Calculations with PBEsol in Quantum ESPRESSO 7.5 are used to locate the pressure at which the density of AlGaO3 (R-3) equals 5.25 g/cm³ to within 0.01 g/cm³. Runs are available only at 0, 1.5, 3 and 4.5 GPa.

We begin at 4.5 GPa and obtain 5.35 g/cm³. The current value is too high, and pressure raises the density. This points to 1.5 GPa as the next setting. It gives 5.29 g/cm³. A straight line through the last two runs reaches the target at about -0.5 GPa. The nearest available setting, 0 GPa, gives 5.25 g/cm³. The search is complete after three runs, since this value is within the tolerance.

All runs are collected in the following table, in the order of calculation.

```
pressure (GPa)	density (g/cm³)
4.5	5.35
1.5	5.29
0	5.25
```